We seek the pressure at which Zr4HfO10 (Immm) attains a lattice parameter b of 5.014 Å, within 0.004 Å, using PET-OMAD-S calculations in UPET 0.3.1. Calculations are, however, available only at 0, 3, 6 and 12 GPa, so the answer must be drawn from these settings alone.

At 0 GPa, the calculation yields 5.054 Å. 6 GPa is the setting taken next. The reasoning is straightforward: the value is at present too high, and pressure usually shortens the lattice parameters. At 6 GPa the calculation gives 5.016 Å. As this is within the tolerance of the target, the search is complete, having required two runs in all.